Matching a required density within crystals of three elements

I want to find which of the 9 crystals of three elements reaches a density of 3.99 g/cm³, within 0.40 g/cm³. To answer this I calculate one candidate at a time with LDA in Quantum ESPRESSO. The table below gives the known mean atomic mass of each candidate.

| candidate | mean atomic mass (u) |
|---|---|
| TaPtSi (half-Heusler) | 134.7 |
| NaAlSi (P4/nmm) | 26.0 |
| SiGe5N8 (R-3m) | 35.9 |
| CdZnS2 (P3m1) | 60.5 |
| AlInAs2 (R3m) | 72.9 |
| NiRuSi4 (P4/mmm) | 45.4 |
| Nb2W3Mo2 (C2/m) | 132.7 |
| Sr3P2O8 (R-3m) | 34.8 |
| GaPO4 (P3_121) | 27.4 |

Earlier results for crystals of three elements show that those with a higher mean atomic mass mostly have a higher density. I used this to guide the choice.

First run: TaPtSi, giving 13.04 g/cm³. That is too high, so the next candidate should have a lower mean atomic mass. I chose NiRuSi4, whose mean atomic mass is 45.4 u. It gives 5.53 g/cm³. A straight line through the last two results puts the target at a mean atomic mass of about 27.1 u. Of the remaining candidates, GaPO4 comes nearest (27.4 u), and it gives 3.74 g/cm³. GaPO4 reaches 3.74 g/cm³, close enough to 3.99 g/cm³, and ends the search.